For ZrHfMo2Si2 (Pmc2_1), the question is which biaxial strain in the (001) plane gives a density of 8.465 g/cm³, within 0.020 g/cm³. Calculations with PET-OMat-S, run in UPET, are used to answer it. The runs were limited to -1.6, -0.8, 0, +0.8 and +1.6 %, and any answer has to be chosen from among these settings.

Run one is made at 0 %. It gives 8.536 g/cm³. The value so far is too high. Since stretching a crystal usually lowers its density, the next setting to try is +1.6 %, which gives 8.377 g/cm³. A straight line through the last two runs reaches the target at about +0.71 %. The nearest available setting is +0.8 %, which gives 8.452 g/cm³. That result is close enough to the target of 8.465 g/cm³, and no further runs are needed.